Band gap of crystals that contain potassium: search for a target value

Among 11 crystals that contain potassium, one with a band gap of 0.93 eV, to within 0.10 eV, is sought. Each candidate is calculated in turn with PBE in VASP 6.6.1. Earlier calculations provide the formation energy of all candidates. They are listed here.

| candidate | formation energy (eV/atom) |
|---|---|
| KAuO5 (Ibam) | -0.2077 |
| KSrBr3 (P4/mbm) | -2.0424 |
| KInSn (half-Heusler) | -0.0745 |
| KLaAl2Ge2 (Pmm2) | -0.3259 |
| K2AgP (Cmcm) | -0.3618 |
| K4Pb2P2BrCl (Immm) | -0.6055 |
| KCuTe2H2 (Pm) | -0.1694 |
| KAu2Br3 (Cmcm) | -0.6613 |
| KV2SbO8 (R-3) | -2.0788 |
| Cs3KAg2As2 (Pm) | -0.3684 |
| K8SeS3 (Pm-3m) | -1.0717 |

The choice among crystals that contain potassium is guided by earlier results. Within crystals that contain potassium, a higher formation energy mostly comes with a smaller band gap. First, K8SeS3 is calculated: 2.24 eV. Since the value is above the target, KLaAl2Ge2 is chosen for its higher formation energy of -0.3259 eV/atom. Its result is 0.00 eV. Linear estimation places the target at a formation energy near -0.6355 eV/atom. Among the candidates left, KAu2Br3 lies nearest, at -0.6613 eV/atom, and its result is 2.50 eV. A straight line through the last two results puts the target at a formation energy of about -0.4507 eV/atom. Cs3KAg2As2 comes nearest among those left, at -0.3684 eV/atom, and gives 0.90 eV. The search ends with this crystal, which meets the target of 0.93 eV after four runs.